Which of 16 crystals that contain barium has a formation energy of −2.015 eV/atom, within 0.100 eV/atom? The formation energy is calculated with PBE in Quantum ESPRESSO, one candidate at a time.

Each candidate's volume per atom, known from earlier calculations, is shown in the table.

```
candidate          structure  volume per atom (Å³)
BaNiCuAs2              I-4m2                20.710
Ba2TiSnO6               Pmm2                13.998
Ba3SrBi2                Immm                44.760
BaV2PbO6               P-6m2                13.589
Ba2TiSnO6              Fm-3m                13.792
BaMgSe2O7               Ama2                13.660
Ba6TeCN2               P-6m2                31.366
Ba2CaZr3O9              Amm2                14.899
BaSb2                 P6/mmm                36.634
BaCa3S4                Pm-3m                26.325
BaCaYAsO6              F-43m                13.625
BaNbO3      cubic perovskite                14.051
Ba2NbPO6              P4/mmm                13.907
BaSrTi2S6             P4/mmm                22.165
Ba2LaRuO6                R-3                16.022
BaMgAs                I4/mmm                31.949
```

Earlier results for crystals that contain barium show that those with a larger volume per atom mostly have a higher formation energy. This guides the choice.

Starting with BaV2PbO6 gives −2.187 eV/atom. That is too low, so a crystal with a larger volume per atom is next: Ba2CaZr3O9, whose volume per atom is 14.899 Å³. It gives −3.241 eV/atom. This time the rule fails: Ba2CaZr3O9 moves away from the target, so more than volume per atom is at play. The search proceeds. With the value too low, BaCa3S4 is tried next for its larger volume per atom of 26.325 Å³. Result: −2.052 eV/atom. With a result matching −2.015 eV/atom, this crystal is the one looked for. It took three runs.